The question addressed here is which volume per atom gives MgO (rock salt) a band gap of 5.16 eV, to within 0.04 eV. Runs are carried out with BLYP in VASP 6.6.1. The available runs are restricted to 9.221, 9.364, 9.374, 9.734, 9.754, 9.773 and 9.95 Å³.

Run one is made at 9.374 Å³ and gives 4.98 eV. Since the result falls short of the target and one run alone cannot indicate the direction, a second run at 9.754 Å³ is made. This gives 4.60 eV. The last two points, joined by a straight line, meet the target at around 9.194 Å³. Taking the nearest available setting, 9.221 Å³, the result is 5.14 eV. That lies within tolerance of the target of 5.16 eV, and the search stops after three runs.